Finding a crystal with a target density among crystals of two elements

Among 10 crystals of two elements, the goal is a density of 7.34 g/cm³, within 0.40 g/cm³. Candidates are calculated individually with rev-vdW-DF2 using CP2K. Each candidate's mean atomic mass is known beforehand and shown below.

| candidate | structure | mean atomic mass (u) |
|---|---|---|
| PdSe2 | Pa-3 | 88 |
| AlP | wurtzite | 29 |
| SiO2 | I4_1/amd | 20 |
| TaO2 | P4_2/mnm | 71 |
| TiO2 | P4_2/mnm | 27 |
| WC | WC type | 98 |
| CaSi2 | R-3m | 32 |
| Sb2O5 | Cmcm | 46 |
| TaC | P6_3/mmc | 96 |
| CdTe | zinc blende | 120 |

Among crystals of two elements, the earlier results show a trend: a higher mean atomic mass mostly comes with a higher density. This tells us where to look.

1. Starting with AlP, the calculated density is 2.31 g/cm³.
2. That is too low, so the next candidate should have a higher mean atomic mass: PdSe2, with 88 u. It gives 7.14 g/cm³.

That is within tolerance, so this crystal is the answer to the search.